To determine the biaxial strain in the (001) plane at which MgTaNbO6 (P-42_1m) attains a minimum direct gap of 2.635 eV, within 0.010 eV, a series of PBEsol calculations was carried out in SIESTA. Only the settings -3.6, -2.4, -1.2 and 0 % can be examined, as the runs are restricted to these values.

A first run at 0 % produces 2.374 eV. With the first run placed at one end of the range of settings and its result too low, the remaining candidates all lay on one side, and the following run, at -1.2 %, gave 2.472 eV. According to a linear estimate from the last two runs, the target lies near -3.2 %. At -3.6 %, the nearest setting available, the calculation yields 2.632 eV. This is close enough to the target of 2.635 eV, and the search ended after three runs.